## Exercise: the volume per atom of Mo (bcc) as a function of the pressure

For Mo (bcc), we look for the pressure at which the volume per atom comes to 15.7 Å³, allowing a deviation of 0.1 Å³. Each run uses PBE+rVV10L in VASP. Calculations are available only at the following settings: 0, 5, 10 and 20 GPa.

A first calculation at 10 GPa returns 15.1 Å³. The value so far is too low. Because pressure lowers the volume per atom, the next setting should lie on the side this indicates, so we try 0 GPa. It gives 15.7 Å³. That value lies close enough to the target of 15.7 Å³, and the search stops after two runs.